Which of 9 crystals that contain tin has a minimum direct gap of 1.706 eV, within 0.090 eV? The minimum direct gap is calculated with r2SCAN+rVV10 in the unnamed code, one candidate at a time.

For each candidate, the formation energy from earlier calculations is given in the table.

```
candidate   structure  formation energy (eV/atom)
GeSnBi4Te8       C2/m                       -0.23
Sc2SnTe4         R-3m                       -1.05
ZrSnS4           P2/m                       -1.17
ZnSnO2         P2_1/m                       -1.38
ZnIn2SnO6          R3                       -1.84
ZrSn2Pb3O9      P-3m1                       -2.02
ZrTiSnSe6          Cm                       -1.07
BaSrZrSnO6      F-43m                       -3.11
ZnSnPbSe4         I-4                       -0.46
```

Among crystals that contain tin, a higher formation energy has mostly gone with a smaller minimum direct gap in earlier results, and the search uses this as a guide. A first calculation for ZrTiSnSe6 gives 0.684 eV. The value is too low, so we turn to ZnIn2SnO6, whose formation energy is lower at -1.84 eV/atom. Its result is 1.944 eV. A linear estimate from the last two results places the target near a formation energy of -1.69 eV/atom. The closest remaining candidate is ZnSnO2, at -1.38 eV/atom, with 1.734 eV. This result lies within the tolerance, so this crystal is the one looked for.